For In12CuAg2Au (Pmm2), the pressure is sought at which the lattice parameter c equals 14.00 Å within a tolerance of 0.01 Å. The calculations use r2SCAN in VASP 6.6.1. At settings other than 0, 0.5, 1 and 2 GPa, no runs could be done.

The calculation at 0.5 GPa serves as a starting point and gives 13.94 Å. The current result is too low, and pressure usually shortens the lattice parameters. This fixes the side on which the next setting is chosen. At 0 GPa the calculation gives 14.00 Å. This result is close enough to the target of 14.00 Å, so the search stops here, after two runs in total.